Finding the strain along the line at right angles to a shortest lattice vector under uniaxial stress that gives PbO (single layer) the minimum direct gap we want

Our task is to find the strain along the line at right angles to a shortest lattice vector under uniaxial stress at which PbO (single layer) has a minimum direct gap of 3.228 eV, within 0.006 eV. We shall do this by running r2SCAN calculations in VASP. You cannot pick any setting you like, though. A run can be carried out at -2.4, -1.2, 0, +1.2 and +2.4 % only.

A first run at 0 % returns 3.275 eV.

The value is too high, but with only one run we do not yet know which direction to take. A second run at -2.4 % gives 3.348 eV.

If we draw a straight line through the last two results, it meets the target at roughly +1.5 %. We therefore run at +1.2 %, the closest available setting, and get 3.247 eV.

Fitting a straight line to the last two runs puts the target at about +1.9 %. Running at the nearest available setting, +2.4 %, we obtain 3.226 eV.

This is within the tolerance, so the search ends here.